Calculations with PBE in GPAW 26.7.0 were used to find the pressure at which the mean nearest-neighbour distance of TlPbI3 (cubic perovskite) is 3.18 Å, within 0.01 Å. The setting can only take the values 0, 2, 4 and 6 GPa.

First run, at 2 GPa: 3.32 Å.

The value so far is too high. Since pressure usually brings the atoms closer together, the next setting to try is 6 GPa, which gives 3.18 Å. The target was 3.18 Å, and this result is within the tolerance, which ends the search.